The task here is to find the share of Si replaced by Al that brings the volume per atom of CoSiGe (P4/nmm) to 13.704 Å³, with a tolerance of 0.040 Å³. The answer comes from calculations with r2SCAN using GPAW 26.7.0. Calculations are available only at the following settings: 0, 25, 50, 75 and 100 %.

We start at 0 % and obtain 13.575 Å³.
Since the first run already sat at one end of the range of settings and its value was too low, the remaining candidates all lie on one side of it. Of these, 50 % comes next, and it gives 14.022 Å³.
If we draw a straight line through the last two results, it meets the target near 14 %. We run at 25 %, the closest setting available, and obtain 13.782 Å³.
The search ends without a matching setting. Between 0 % and 25 %, which lie next to each other, the result passes through 13.704 Å³, but neither of them comes within the tolerance. Of the two, 25 % is closer, with 13.782 Å³. Interpolating linearly, the target would be reached at about 16 %.